Find the thickness of a film with (100) faces at which Cs2SnBrCl5 (I4mm) has a minimum direct gap of 2.88 eV, within 0.02 eV. The runs use r2SCAN in VASP 6.6.1. Structures: relaxed with PBEsol before the calculations reported here. We may compute the crystal at 3.7, 7.4, 11.1 and 14.8 Å and at no other setting.

We begin at 3.7 Å and obtain 3.32 eV. An end setting was used first and its value is too high. Only one side is left to search, and 7.4 Å comes next, with 3.08 eV.

Not far enough yet. The next run, further along at 11.1 Å, gives 2.87 eV. Close enough to 2.88 eV, within the tolerance. Done.